A worked example: setting the lattice parameter a of Al2CuSnS5 (P3m1) through the pressure

This section shows how the pressure needed for a lattice parameter a of 3.484 Å in Al2CuSnS5 (P3m1) can be found by calculation. We accept a deviation of 0.005 Å and use rev-vdW-DF2 in VASP 6.6.1. The calculations can be carried out only at the following settings: 0, 2, 4 and 8 GPa.

A first calculation is made at 0 GPa. The result is 3.577 Å. The value so far is too high. We know that pressure usually shortens the lattice parameters, so the next setting to try is 4 GPa. It gives 3.525 Å.

The last two runs define a straight line, which crosses the target at approximately 7.2 GPa. At the nearest available setting, 8 GPa, we obtain 3.483 Å. This lies within the tolerance, and we stop the search at this point.

The following table summarizes the runs discussed so far, arranged in the sequence in which they were performed.

| pressure (GPa) | a (Å) |
|---|---|
| 0 | 3.577 |
| 4 | 3.525 |
| 8 | 3.483 |